**Screening crystals of space group P4/nmm that contain arsenic for a wanted density**

Out of 13 crystals of space group P4/nmm that contain arsenic, we want the one with a density of 4.9 g/cm³ within 0.2 g/cm³. The density comes from PBEsol calculations in Quantum ESPRESSO 7.5, done candidate by candidate. We have the mean atomic mass for all candidates in hand. Here it is.

\begin{tabular}{lr}
\hline
candidate & mean atomic mass (u) \\
\hline
MnCuAs & 64 \\
ScCuAs2 & 65 \\
TiVAs & 58 \\
ZrCuSiAs & 64 \\
YCuAs2 & 76 \\
BaCdAsF & 86 \\
SrZn2As2 & 74 \\
FeAgAs & 80 \\
Cu2As & 67 \\
MnCoAs & 63 \\
SrZnAsF & 62 \\
KMgAs & 46 \\
SrPt2As2 & 126 \\
\hline
\end{tabular}

Among crystals of space group P4/nmm that contain arsenic, a higher mean atomic mass mostly goes with a higher density, according to earlier results. This tells us where to look first. Our first calculation is for SrPt2As2: 10.6 g/cm³. Too high. The next candidate is Cu2As, with a lower mean atomic mass of 67 u, and it gives 8.2 g/cm³. The result is above the target. We move to a lower mean atomic mass and pick TiVAs (58 u), which gives 6.2 g/cm³. From the two latest results, a straight line gives a mean atomic mass of roughly 52 u. Among those left, KMgAs is nearest with 46 u, and its result is 2.9 g/cm³. Closing this search with no result. The mean atomic mass we need lies between 46 u and 58 u, judging from the results and from the rule we used to choose candidates. There is no candidate left untried in that range. Our best result was 6.2 g/cm³, obtained for TiVAs.